### Target mean nearest-neighbour distance of GeBiSbSe4 (I-4m2): determination of the pressure

At which pressure does the mean nearest-neighbour distance of GeBiSbSe4 (I-4m2) reach 2.760 Å, within 0.003 Å? Calculations with PET-OMat-S in UPET answer this. Calculations are available only at 0, 1.5, 3, 4.5 and 6 GPa.

Starting at 0 GPa gives 2.826 Å. Because pressure usually brings the atoms closer together, a value that is too high calls for a move to 1.5 GPa. That setting gives 2.805 Å. A linear estimate from the last two runs puts the target near 4.7 GPa. The closest setting available is 4.5 GPa, which gives 2.771 Å. The last two runs, joined by a straight line, reach the target at about 5.5 GPa. The run at 6 GPa, the nearest setting, yields 2.754 Å. The search ends without a match. Settings 4.5 GPa and 6 GPa are neighbours whose results bracket 2.760 Å, yet both fall outside the tolerance. Closest is 6 GPa, at 2.754 Å, and a straight line between the two results meets the target near 5.5 GPa.